# Searching among crystals of space group P3m1 that contain selenium for a target mean nearest-neighbour distance

Among 12 crystals of space group P3m1 that contain selenium, one is sought with a mean nearest-neighbour distance of 2.72 Å, within 0.01 Å. Since each mean nearest-neighbour distance must be calculated with r2SCAN+D3(BJ) in GPAW, the candidates are taken one by one. The candidates and their known mean atomic mass are as follows.

| candidate | mean atomic mass (u) |
|---|---|
| Hg2TeSe | 152 |
| MgCdSeS | 62 |
| Cd2HgSe3 | 110 |
| MgCd2Se3 | 81 |
| TiSeS | 53 |
| HfWSe2S2 | 97 |
| Zn2TeSe | 84 |
| ZrWSeS3 | 75 |
| TaNbTe2SeS | 107 |
| W4Te3Se5 | 126 |
| Al4Se3S | 47 |
| ZnCd2Se3 | 88 |

Earlier results for crystals of space group P3m1 that contain selenium show that those with a higher mean atomic mass mostly have a larger mean nearest-neighbour distance. This guides the choice of the next candidate. The search opens with MgCd2Se3. Its mean nearest-neighbour distance is 2.60 Å. The value is below the target, which points to a higher mean atomic mass. Accordingly, W4Te3Se5 (mean atomic mass 126 u) is calculated and gives 2.58 Å. The calculation for W4Te3Se5 does not follow the rule of thumb, since it moved away from the target. The mean atomic mass alone is therefore not decisive, and the search continues. Since the value lies below the target, Hg2TeSe follows, with its higher mean atomic mass of 152 u. It yields 2.71 Å. This crystal is therefore the one that was sought, and the search ends here.